**Selection of a crystal with a given band gap from crystals that contain gallium**

The question is which of 12 crystals that contain gallium has a band gap of 0.7 eV, within 0.1 eV. The band gap is calculated for one candidate at a time with PBE in FLEUR MaX-R8.1. The crystal structures had been relaxed with PBEsol before these calculations. The mean atomic mass is already known for each candidate and is listed below.

```
candidate,structure,mean atomic mass (u)
GaAlP2,R3m,39.66
Y2Sc4GaInN8,Pm,40.89
Ga3Sb2P,Imm2,80.61
GaSb,P4/mmm,95.74
GaAlN2,P4/mmm,31.18
GaInP2,Pmmn,61.62
AlGa,R-3m,48.35
GaAlSb2,P-4m2,85.06
YGaInN3,C2/m,52.58
GaInP2,P-4m2,61.62
GaCo3,P6_3/mmc,61.63
Al2GaIn2P5,Cm,50.82
```

Among crystals that contain gallium, a higher mean atomic mass has mostly been found together with a smaller band gap in earlier results. The choice of the next candidate was guided by this.

A first calculation for GaSb yields 0.0 eV. With the result below the target, GaCo3 is calculated next, as its mean atomic mass of 61.63 u is lower. This yields 0.0 eV. Too low a value is found, so the search moves to a lower mean atomic mass. For GaAlP2, with 39.66 u, 1.6 eV is obtained. Following a straight line through the last two results, a mean atomic mass of about 52.02 u should fit. YGaInN3, with 52.58 u, is the nearest remaining and gives 0.7 eV. With this, the sought crystal is found, and no further candidates were calculated.